The question was which of 13 films that contain aluminium came to an ionisation energy of 7.33 eV, within 0.10 eV. Candidates were calculated one after the other with PBEsol in SIESTA 5.4.2. Before these runs, the structures had been relaxed using r2SCAN. Values of band gap from earlier calculations, one per candidate:

| candidate | crystal structure | film | band gap (eV) |
|---|---|---|---|
| Ga3AlAs4(11-20) | P3m1 | 8.0 Å | 1.517 |
| ScAl2GaO6(10-10) | P-3m1 | 5.4 Å | 2.292 |
| AlGaIn2P4(010) | Cm | 8.0 Å | 1.339 |
| Al2CO(11-20) | P-6m2 | 6.9 Å | 2.371 |
| K2NaAlF6(110) | Fm-3m | 8.6 Å | 5.656 |
| AlGaInAs3(11-20) | P3m1 | 6.2 Å | 0.440 |
| InAlN2(11-20) | R3m | 9.9 Å | 0.939 |
| Sc2AlN3(001) | I4/mmm | 6.5 Å | 0.650 |
| YSc2AlInN5(010) | Imm2 | 9.2 Å | 0.855 |
| Al2SbP(11-20) | P3m1 | 6.1 Å | 0.571 |
| Al4Sb3As(11-20) | R3m | 4.3 Å | 1.635 |
| Al3GaBiAs3(11-20) | R3m | 8.3 Å | 0.806 |
| ScAlN2(010) | Cm | 10.1 Å | 2.669 |

For films that contain aluminium, earlier results showed band gap and ionisation energy rising together: where the band gap was larger, the ionisation energy was mostly higher as well. The candidates were chosen accordingly.

A first calculation on Al4Sb3As(11-20) gave an ionisation energy of 5.18 eV. Below target, so the search went to K2NaAlF6(110), whose band gap of 5.656 eV is larger. Result: 7.36 eV. The value fell within the tolerance, so the search ended with this crystal.